### Which of the crystals that contain selenium has the wanted maximum zone-centre phonon frequency without LO shift?

Here the question is which of 14 crystals that contain selenium reaches a maximum zone-centre phonon frequency without LO shift of 226 cm⁻¹, within 10 cm⁻¹. The candidates are calculated with PET-OMAD-S in UPET, one at a time. Each candidate's mean atomic mass is known in advance. The values are as follows.

| candidate | structure | mean atomic mass (u) |
|---|---|---|
| Cd2TeSe | I-42d | 107.85 |
| Sb2Se | I4_1/amd | 107.50 |
| MgCdSe2 | R3m | 73.66 |
| Ge8Se5S3 | P2/m | 67.00 |
| MgCd7Te5Se3 | Cm | 105.38 |
| KLaSn2Se6 | P4/mmm | 88.93 |
| HgCdSe2 | P-4m2 | 117.74 |
| InSbSe2 | I4/mcm | 98.63 |
| Cu3TeSe2 | P3m1 | 79.36 |
| NaBSe2 | P3m1 | 47.94 |
| K4TiSe4 | P-43m | 57.79 |
| Pb4Se3S | Pmmm | 137.22 |
| Ge6SeS5 | P-3m1 | 56.25 |
| Sr6SeCN2 | P4/mmm | 64.47 |

In earlier results for crystals that contain selenium, the mean atomic mass and the maximum zone-centre phonon frequency without LO shift have mostly moved in opposite directions, so that a higher mean atomic mass usually means a lower maximum zone-centre phonon frequency without LO shift. We follow this pattern when choosing the next candidate.

For the first candidate, KLaSn2Se6, the maximum zone-centre phonon frequency without LO shift is 182 cm⁻¹. As the value falls short of the target, a crystal with a lower mean atomic mass is chosen next. This is Cu3TeSe2, at 79.36 u, and the result is 226 cm⁻¹. Since the result lies within the tolerance of the target, this is the crystal we were searching for.